**Search over thickness of a film with (111) faces for a wanted mean nearest-neighbour distance in YB6 (Pm-3m)**

Runs with PBE in VASP 6.6.1 are to find the thickness of a film with (111) faces at which the mean nearest-neighbour distance of YB6 (Pm-3m) is 1.7915 Å, within 0.0007 Å. Runs are possible only at 4.7, 7.1, 9.5 and 11.8 Å.

Run 1, at 9.5 Å, gives 1.7989 Å. Above target, direction unknown. Second run at 4.7 Å: 1.7914 Å. This is within tolerance, and the search ends after two runs.